So we have 11 crystals that contain titanium to pick from. Target effective electron mass: 0.38 mₑ, tolerance 0.07 mₑ. Calculations are GLLB-SC in GPAW 26.7.0, one crystal at a time. Before these runs, the structures had already been relaxed, using r2SCAN.

The table below shows the minimum direct gap for each candidate. We have these from earlier calculations.

| candidate | structure | minimum direct gap (eV) |
|---|---|---|
| CaTiPb2O6 | P4mm | 2.787 |
| MgTiSe3 | R-3 | 1.295 |
| Ba2ZrTiO6 | Fm-3m | 4.672 |
| HfTiO4 | P4/mmm | 3.198 |
| HfTiSn2S8 | C2/m | 0.924 |
| Ti2CN4 | P-3m1 | 2.655 |
| TiSiC2 | P6_3mc | 2.008 |
| Ti2SiSnO8 | Pmmm | 3.313 |
| TiC | zinc blende | 1.263 |
| SrCaTi2O6 | P4/mmm | 4.163 |
| Hf3TiO8 | I-42m | 5.803 |

For crystals that contain titanium, a larger minimum direct gap mostly goes with a larger effective electron mass. That is what earlier results show. So it guides our choice.

For Hf3TiO8, the effective electron mass is 3.81 mₑ. That's our starting point. That's above the target. We go for a smaller minimum direct gap: TiC, with 1.263 eV. Result: 0.39 mₑ. That matches 0.38 mₑ. This is the one. It took two runs.